## Searching crystals of space group P-3m1 for a target maximum zone-centre phonon frequency without LO shift

Which of 12 crystals of space group P-3m1 has a maximum zone-centre phonon frequency without LO shift of 199 cm⁻¹, within 20 cm⁻¹? The maximum zone-centre phonon frequency without LO shift is calculated with PBEsol in the unnamed code for one candidate at a time.

Earlier calculations give the bulk modulus of each candidate, listed in the following table.

<table>
<tr><th>candidate</th><th>bulk modulus (GPa)</th></tr>
<tr><td>ZrHf2CN2</td><td>267</td></tr>
<tr><td>TaMo2C2N</td><td>343</td></tr>
<tr><td>HfTi2C3</td><td>257</td></tr>
<tr><td>Cs5RbBr6</td><td>13</td></tr>
<tr><td>NbAl5</td><td>96</td></tr>
<tr><td>HfTi2CN2</td><td>266</td></tr>
<tr><td>Al2CuRu3</td><td>227</td></tr>
<tr><td>CuAgSn2</td><td>82</td></tr>
<tr><td>Zr2BC</td><td>200</td></tr>
<tr><td>Hf2TiC2N</td><td>260</td></tr>
<tr><td>PdPtSn2</td><td>133</td></tr>
<tr><td>HfNb2C3</td><td>296</td></tr>
</table>

The choice of candidates is guided by earlier results for crystals of space group P-3m1, in which a higher bulk modulus mostly coincides with a higher maximum zone-centre phonon frequency without LO shift. For ZrHf2CN2, the first candidate, the calculation gives 623 cm⁻¹. Too high a value calls for a lower bulk modulus, so NbAl5 (96 GPa) follows. It gives 362 cm⁻¹. Because the result is too high, Cs5RbBr6 is calculated next. Its bulk modulus of 13 GPa is lower, and it yields 107 cm⁻¹. The last two results, joined by a straight line, point to a bulk modulus of about 43 GPa. CuAgSn2, with 82 GPa, is the closest remaining candidate and gives 203 cm⁻¹. This crystal fulfils the condition, which concludes the search.